The aim here is to find the pressure that gives LiNbSe3 (R-3c) a lattice parameter c of 16.44 Å, within 0.03 Å. I ran the calculations with PBEsol in VASP. Runs can be done at 0, 1, 2 and 4 GPa and at no other setting.

I began with a run at 0 GPa and got 16.71 Å. The value so far is too high. Since pressure usually shortens the lattice parameters, I moved to 2 GPa, which gave 16.45 Å. Since this lies within the tolerance, no further runs were needed. The search took two runs in total.